For MgSiAs2 (I-42d) we search for the biaxial strain in the (001) plane that gives a volume per atom of 23.577 Å³ within 0.040 Å³. Each run is an HSE06 calculation in the unnamed code. The setup allows runs at -3, -1.5, 0, +1.5 and +3 % and at nothing in between.

A first calculation at 0 % yields 23.417 Å³. The value so far is too low. Since stretching a crystal usually gives it more volume, the next setting to try is +1.5 %, which gives 23.601 Å³. That meets the target of 23.577 Å³ within the tolerance, so no further runs are needed. Interpolation between our runs puts the exact value of 23.577 Å³ at roughly +1.30 %.